# Finding a target formation energy among crystals that contain osmium

The task is to find, among 11 crystals that contain osmium, one with a formation energy of 0.26 eV/atom, within 0.05 eV/atom. Candidates are calculated one by one with PBEsol in VASP. The table gives the mean atomic mass, known for all candidates.

| candidate | structure | mean atomic mass (u) |
|---|---|---|
| Na2OsBr3Cl3 | Fmm2 | 64.7 |
| RbOs2O6 | Fd-3m | 62.4 |
| Cd2Os2O7 | Fd-3m | 65.2 |
| Al8RuOs3 | Immm | 74.0 |
| Sr2CaOsO6 | Fm-3m | 50.2 |
| OsSi | NiAs type | 109.2 |
| Os2Bi2O7 | Fd-3m | 82.8 |
| OsS2 | Pa-3 | 84.8 |
| IrOsGe | P4/nmm | 151.7 |
| Ga3Os | P4_2/mnm | 99.8 |
| La3Fe4Os4B6 | Fmm2 | 86.2 |

The choice rests on earlier results for crystals that contain osmium. In these, the mean atomic mass and the formation energy mostly rise together.

The first candidate is Ga3Os. Its formation energy comes out at −0.26 eV/atom.

The value falls short. The choice moves to a higher mean atomic mass: OsSi, at 109.2 u. It gives −0.07 eV/atom.

The last result is too low. So a crystal with a higher mean atomic mass is next: IrOsGe, with 151.7 u. It gives 0.27 eV/atom.

This is the crystal that was sought.